A target density of 4.734 g/cm³ for GeC (P6_3/mmc), within 0.010 g/cm³, is approached by varying the pressure, with each run computed using LDA in CP2K. Runs could be performed at 0, 0.5, 1, 1.5 and 2 GPa only.

An initial run at 1.5 GPa yields 4.792 g/cm³.

Because pressure raises the density and the current value was too high, 1 GPa was chosen for the next run, giving 4.731 g/cm³.

The tolerance is therefore satisfied, and the search was completed after two runs.

If the runs are interpolated, exactly 4.734 g/cm³ is reached at about 1.025 GPa.